### Effect of biaxial strain in the (111) plane on the mean nearest-neighbour distance of ZnSe (zinc blende)

Calculations with PET-OMat-S+D3(BJ) in UPET 0.3.1 locate the biaxial strain in the (111) plane that brings the mean nearest-neighbour distance of ZnSe (zinc blende) to 2.446 Å, within 0.003 Å. The runs are restricted to -2, -1, 0, +1 and +2 %.

A first calculation at +2 % yields 2.457 Å. With the current value too high, the search moves to 0 %, because stretching a crystal usually moves its atoms apart. This setting gives 2.451 Å.

A straight line through the last two runs reaches the target at about −1.7 %, and the nearest available setting, −2 %, gives 2.426 Å. Since the target falls between the runs at −2 % and 0 %, the next run, at −1 %, gives 2.438 Å. The target of 2.446 Å lies between the results for the adjacent settings −1 % and 0 %, neither of which is within the tolerance. The search therefore ends without a match. The nearest result, 2.451 Å, belongs to 0 %, and linear interpolation places the target at about −0.4 %.